I want to find which of 12 crystals that contain oxygen has a minimum direct gap of 4.8 eV, within 0.2 eV. I calculate the minimum direct gap one candidate at a time with LDA (VWN) in FLEUR MaX-R8.1. I used structures relaxed with HSE06 as input for these calculations. The mean atomic mass is already known for every candidate and is listed below.

```
candidate          structure  mean atomic mass (u)
Bi2SeO2               I4/mmm                   106
SrSnO3      cubic perovskite                    51
MgO                rock salt                    20
LiTaO3      cubic perovskite                    47
SrSnO3                  Imma                    51
CuScO2                  R-3m                    35
Ba3ZnP2O              P4/mmm                    79
CaSiO3      cubic perovskite                    23
BeO                 P4_2/mnm                    13
KNbO3                   P4mm                    36
Cs2Rb2Br2O            I4/mmm                    88
SrCu2O2             I4_1/amd                    49
```

For crystals that contain oxygen, earlier results suggest that the minimum direct gap is mostly smaller when the mean atomic mass is higher. I pick the next candidate with this in mind.

The first candidate is Bi2SeO2, and its minimum direct gap comes out as 1.4 eV.

Too low, so I move to a lower mean atomic mass and pick SrSnO3 (cubic perovskite) (51 u). The result is 2.1 eV.

The value falls short, so the next candidate is MgO, with the lower mean atomic mass of 20 u. I get 4.7 eV.

This is the crystal I was looking for.